Among 8 crystals that contain cobalt, I looked for one with a density of 10.015 g/cm³ to within 0.200 g/cm³. The calculations were done with PET-OMat-S in UPET 0.3.1, one candidate at a time.

We already know the mean atomic mass of all the candidates. They are listed here:

| candidate | mean atomic mass (u) |
|---|---|
| Y2MnCoPb2 (P-4m2) | 117.7 |
| Co2RhIr (Pmm2) | 103.2 |
| Co3Ni2Pt (I4_1/amd) | 81.5 |
| CoNiMo6 (Pm-3) | 86.7 |
| GaTlFe2Co4 (R-3m) | 77.7 |
| Hf5Co4Ni (P4/mmm) | 118.7 |
| GaFe2Co (P4/mmm) | 60.1 |
| CoNiSi2 (Pmm2) | 43.4 |

Among crystals that contain cobalt, a higher mean atomic mass has mostly gone with a higher density in earlier results. That helped decide which candidate to try.

The first calculation, for GaFe2Co, gave 8.300 g/cm³.

That is too low, so the next candidate has a higher mean atomic mass: GaTlFe2Co4, with 77.7 u. It gave 10.101 g/cm³.

That matches the target of 10.015 g/cm³ within the tolerance, so this is the crystal I was looking for. It took two runs to find it.